### Screening crystals of three elements for a given refractive index

Among 9 crystals of three elements, we look for one whose refractive index is 1.748, to within 0.020. Each candidate is calculated separately with PBEsol, using VASP.

The table below summarizes the band gap of each candidate, taken from earlier calculations.

```
candidate,structure,band gap (eV)
MgZn3S4,P-43m,2.30
NaGaSe2,I-42d,1.74
CdTiO3,R3c,2.47
Ca3SeS2,P-3m1,1.93
Cs2BrCl,Heusler,4.79
MgBe2As2,P-3m1,0.33
ZnCd2S3,Cmc2_1,1.35
TaAlO4,I-4m2,2.28
MgHfO3,P4mm,1.97
```

In earlier results for crystals of three elements, crystals whose band gap is larger mostly have a refractive index that is lower. This gives us a reasonable order in which to try the candidates.

For Ca3SeS2, the first crystal we calculate, the refractive index is 2.332. The result is above the target. We therefore choose a candidate with a larger band gap, namely CdTiO3 at 2.47 eV, and obtain 2.543. Against our rule of thumb, CdTiO3 takes us away from the target. Other factors besides the band gap must matter, and we proceed with the search. We are above the target, and a crystal with a larger band gap comes next: Cs2BrCl, at 4.79 eV. Its result is 1.752. This crystal is the one we were looking for, so the search ends here.